Finding a crystal with a chosen formation energy among crystals that contain antimony

We look for a crystal with a formation energy of -0.27 eV/atom, give or take 0.01 eV/atom, among 9 crystals that contain antimony. Each candidate is calculated in turn with LAK in VASP 6.6.1.

We start from the known mean atomic mass of each candidate, listed here.

```
candidate    structure  mean atomic mass (u)
In4SbAs2P           Cm                  95.2
In2SbP             R3m                  95.6
AlBSbN            P3m1                  43.4
In2SbAs             Cm                 106.6
TaNb2Sb           Ama2                 122.1
InAuSb2           P3m1                 138.8
Al4SbAs3         P-43m                  56.8
PdSb       zinc blende                 114.1
MnPdSb           I-4m2                  94.4
```

Earlier results suggest a useful rule for crystals that contain antimony: those with a higher mean atomic mass mostly have a higher formation energy. The search followed this rule. Our first candidate, InAuSb2, gives a formation energy of -0.07 eV/atom. The result is above the target. We therefore pick In2SbP, whose mean atomic mass is lower at 95.6 u, and obtain -0.33 eV/atom. The next candidate is chosen with a straight line through the last two results, which meets the target at a mean atomic mass of about 105.6 u. This is closest to In2SbAs (106.6 u), which gives -0.36 eV/atom. Here the result for In2SbAs went against the trend in mean atomic mass, moving away from the target. We take this into account and continue. To bring the value up, we take TaNb2Sb, which has a higher mean atomic mass (122.1 u). This gives -0.27 eV/atom. That matches the target of -0.27 eV/atom, and the search stops after four runs.